The task is to find the biaxial strain in the (100) plane at which TaNb5P6 (Amm2) has a volume per atom of 14.980 Å³, to within 0.030 Å³. The calculations use PBEsol in VASP. Keep in mind that runs are possible only at -3, -2, -1 and 0 %.

The starting run at 0 % comes out at 15.553 Å³.

At this point the value is too high. Recall that stretching a crystal usually gives it more volume. Following this, we move to -2 %, which gives 15.165 Å³.

From the last two runs, a straight line suggests -3.0 %. We take the nearest available setting, -3 %, and obtain 14.973 Å³.

This matches the target of 14.980 Å³ within the tolerance, so the search stops after three runs.